Screening crystals that contain tin for a target transverse speed of sound

Here we search 10 crystals that contain tin for a transverse speed of sound of 2.208 km/s, allowing 0.080 km/s either way. Every calculation is a GFN1-xTB run in tblite 0.8.0, made for one candidate before moving on. The mean atomic mass of each candidate is already known and is given in the table below.

| candidate | structure | mean atomic mass (u) |
|---|---|---|
| Si4Ge3Sn | P-43m | 56 |
| Si6GeSn5 | Cm | 70 |
| Si5SnC6 | P3m1 | 28 |
| Si2Ge3Sn3 | P3m1 | 79 |
| Si5Ge4SnC2 | Cm | 48 |
| Ge9Sn | Imm2 | 77 |
| Si4GeSn3 | P2 | 68 |
| Si3Ge2SnC2 | P3m1 | 47 |
| Si7GeSn4 | Cm | 62 |
| SiGe7Sn2C10 | C2 | 45 |

For crystals that contain tin, earlier results indicate that the transverse speed of sound is mostly lower where the mean atomic mass is higher. We let this steer the search. The search opens with Si7GeSn4, which gives 2.620 km/s. Since the value is too high, we choose Si4GeSn3, with a higher mean atomic mass of 68 u, and obtain 2.218 km/s. This is the crystal we were looking for, so the search ends here.